The question is which of 14 crystals that contain sulfur has a density of 6.66 g/cm³, within 0.10 g/cm³. The density is calculated for one candidate at a time with SevenNet-0 in SevenNet. Each candidate's mean atomic mass is already available and appears in the table below.

```
candidate          mean atomic mass (u)
ZrHfSnS6 (P3m1)                      65
Zn5Te2S3 (C2)                        68
ScGa2InS6 (R3)                       49
Cd4Se3S (P-43m)                      90
Te2SO9 (Cmmm)                        36
LiCuAgS2 (I-4m2)                     48
Ti2Pb2SO5 (Amm2)                     62
Co4Se7S (R3)                         68
Sn4Se3S5 (Cm)                        73
BaFe2S3 (Cmcm)                       58
Lu2BeP2S (P-6m2)                     75
MgHg5Se3S3 (P3m1)                   113
Li2CuTeS3I (Cm)                      54
LiNbS2 (P-6m2)                       41
```

Earlier results for crystals that contain sulfur show that those with a higher mean atomic mass mostly have a higher density. This guides the choice of the next candidate. First candidate: ZrHfSnS6, with a density of 5.08 g/cm³. Below target. The next choice is Cd4Se3S, with a higher mean atomic mass of 90 u, giving 5.14 g/cm³. That is too low, so the next candidate should have a higher mean atomic mass: MgHg5Se3S3, with 113 u. It gives 6.66 g/cm³. The search is complete after three runs, since this crystal is the one that was looked for.